The question is at which shear strain between [110] and [001] the band gap of PbS (rock salt) reaches 0.27 eV, within 0.01 eV. Calculations with rVV10 in VASP 6.6.1 answer it. Runs are available only at the following settings: 0, +1.5, +3 and +4.5 %.

The first run, at 0 %, gives 0.45 eV. The first setting tried was the outermost one available. The value it produced was too high. Only one direction is left open. The next run uses +3 % and returns 0.27 eV. This is close enough to the target. No further runs are needed.